The question here is which of 9 crystals of three elements has a volume per atom of 12.194 Å³, to within 0.800 Å³. We calculate the volume per atom for one candidate at a time with PBEsol in VASP 6.6.1. We already have the mean atomic mass for all the candidates. It is given in the table below.

```
candidate  structure  mean atomic mass (u)
Al7GaN8           Pm                    23
WMoSi4          Pmmn                    65
Cd2SnO4       spinel                    58
Si3Sn2Pb3       P3m1                   118
YbPbS2          R-3m                   111
Sc4ZnPb        P-6m2                    75
K4PI            R-3m                    52
Zr3VC4         Pm-3m                    47
Ga2TeS        P4/mmm                    75
```

Earlier results for crystals of three elements show that those with a higher mean atomic mass mostly have a larger volume per atom, which guides the choice.

The search begins with Sc4ZnPb, giving 21.462 Å³.

Since the value is too high, a crystal with a lower mean atomic mass comes next. That is Zr3VC4, at 47 u, and it yields 11.831 Å³.

This is the crystal in question, found after two runs.